**Search over the biaxial strain in the (0001) plane for a target density of MgZnO2 (P3m1)**

The question was at which biaxial strain in the (0001) plane MgZnO2 (P3m1) would have a density of 4.307 g/cm³, to within 0.006 g/cm³. Calculations with PBEsol in VASP 6.6.1 were used to answer it. Because runs were possible at -1.5, -0.75, 0, +0.75 and +1.5 % only, the search was restricted to this set of settings.

I started at 0 %, which gave 4.261 g/cm³. At this point the value was too low. From physics, stretching a crystal usually lowers its density. Following this, -0.75 % was run next and gave 4.289 g/cm³.

The last two runs, joined by a straight line, pointed to about -1.23 %. Since the nearest available setting was -1.5 %, the run was made there. It gave 4.320 g/cm³. Although the target of 4.307 g/cm³ fell between the results of -1.5 % and -0.75 %, neither of these neighbouring settings came within the tolerance, so the search found no setting. The nearest result was 4.320 g/cm³, obtained with -1.5 %. Linear interpolation placed the target at roughly -1.19 %.